Among 13 crystals of space group P3m1, we seek one with a maximum zone-centre phonon frequency without LO shift of 672.10 cm⁻¹, allowing a deviation of 20.00 cm⁻¹. Each candidate is calculated separately with PET-OMAD-S, using UPET 0.3.1.

For each candidate, the mean nearest-neighbour distance is already available from earlier calculations and is collected in the table that follows.

```
candidate   mean nearest-neighbour distance (Å)
AlGaBi2                                   2.742
BaSrHgSb2                                 3.157
CaMg2BiP                                  2.753
Cd3TeSeS                                  2.606
Ga2InBi3                                  2.768
Ga3AsPN                                   2.179
ScAl2InN4                                 1.963
Ti3AlN4                                   1.939
YSc2Ga3N6                                 2.191
Al3GaPN3                                  1.963
MgPbTeSe                                  2.765
HfW5CN5                                   2.132
Mg2Zn2TeS3                                2.420
```

For crystals of space group P3m1, earlier results show that the mean nearest-neighbour distance and the maximum zone-centre phonon frequency without LO shift mostly move in opposite directions, with a larger mean nearest-neighbour distance usually meaning a lower maximum zone-centre phonon frequency without LO shift. This pattern guided which candidates were tried. The first candidate is Mg2Zn2TeS3, which gives 385.78 cm⁻¹. The result is too low. A crystal with a smaller mean nearest-neighbour distance is chosen next, namely Ti3AlN4, with 1.939 Å, and the calculation gives 666.82 cm⁻¹. This crystal is therefore the one the search was looking for, found after two runs.